The question here is at which pressure the volume per atom of In2TeC (R-3m) reaches 20.524 Å³, within 0.020 Å³, and we answer it with PBE calculations in VASP 6.6.1. The calculations can only be carried out at 0, 0.5, 1 and 1.5 GPa, so the answer has to come from among these settings.

Starting from 1 GPa, the result is 20.651 Å³. Our current value is too high. Physics points the way here: pressure lowers the volume per atom. Following that, we moved to 1.5 GPa and obtained 20.518 Å³.

This lies within the tolerance of the target, so the search ends here, after two runs. Interpolated between the runs, the setting for exactly 20.524 Å³ comes out at about 1.477 GPa.